# A target maximum zone-centre phonon frequency without LO shift among crystals of four elements

Among 12 crystals of four elements, I looked for one with a maximum zone-centre phonon frequency without LO shift of 605.6 cm⁻¹, give or take 20.0 cm⁻¹. Each candidate was calculated separately with PET-MAD-S 1.6 in UPET.

For each candidate, the mean nearest-neighbour distance is already available from earlier calculations:

```
candidate,structure,mean nearest-neighbour distance (Å)
In2AuBiSe2,I-4m2,2.68
AlGa2Sb2As,Imm2,2.57
LiGaPdCl6,P-31c,2.41
Si3Ge2PbC2,Cm,2.11
AlGaAsN,Pc,2.02
Mg2Cd4Te5Se,Pmm2,2.78
Zn2CdHgS4,P3m1,2.41
ZrHf2Ti2N5,I4/mmm,2.19
CaMg2CdS4,Cm,2.49
Na2Li2AsBr,R3m,2.69
Zr3Hf4C3N4,I4mm,2.28
Cs2AgAsCl6,Fm-3m,2.77
```

For crystals of four elements, earlier results suggest that those with a larger mean nearest-neighbour distance mostly have a lower maximum zone-centre phonon frequency without LO shift. That helps narrow down which candidate to try. LiGaPdCl6 comes first, at 292.6 cm⁻¹. That's too low, so next is a crystal with a smaller mean nearest-neighbour distance: AlGaAsN, at 2.02 Å. It gives 783.0 cm⁻¹. A straight line through the last two results puts the target at a mean nearest-neighbour distance of about 2.16 Å. Of the candidates left, ZrHf2Ti2N5 is closest (2.19 Å), and it gives 592.2 cm⁻¹. This crystal fits 605.6 cm⁻¹, which means the search is over after three runs.